For Bi (R-3m), the pressure giving a volume per atom of 31.8 Å³ within 0.1 Å³ is located by calculations with PBEsol in VASP. Calculations are available only at the following settings: 0, 1, 2 and 4 GPa.

A first calculation at 0 GPa gives 34.4 Å³. It is known that pressure lowers the volume per atom. As the value was too high, the search moved to 2 GPa, and the result was 32.9 Å³. Linear estimation from the last two runs places the target near 3.5 GPa. The closest available setting, 4 GPa, gives 31.8 Å³. The deviation from the target is within the tolerance. The search therefore ends.